Search among films that contain germanium for a given electron affinity

The search is for a crystal among 8 films that contain germanium whose electron affinity is 3.2 eV within 0.1 eV. Calculations with rev-vdW-DF2 in CP2K 2026.2 are done for one candidate at a time. All structures were relaxed with PBE before these calculations were carried out.

Earlier calculations provide band gap for all candidates, as summarised below.

```
candidate       crystal structure             film  band gap (eV)
SiGe2Sn(11-20)               P3m1  8.3 Å, H-capped           1.25
SiGe(11-20)              wurtzite  7.9 Å, H-capped           1.79
Ge3TeSeS(010)                  Cm           10.0 Å           0.74
Si2Ge2SnC(100)               Imm2            3.8 Å           0.85
SnGeSiC(11-20)               P3m1            7.5 Å           0.17
Ge5Sn(11-20)                 P3m1  4.2 Å, H-capped           1.60
Si3Ge3SnC(010)                 Cm            3.8 Å           0.71
Si2Ge3Sn(100)              Pmn2_1  6.2 Å, H-capped           1.44
```

Previous results on films that contain germanium were used as a guide. For these, a larger band gap has mostly been accompanied by a smaller electron affinity.

A first calculation for Si2Ge2SnC(100) yields 4.2 eV.

This is too high, so a crystal with a larger band gap is taken next: SiGe(11-20), with a band gap of 1.79 eV. It gives 3.2 eV.

The search therefore stops here, since this is the crystal that was sought.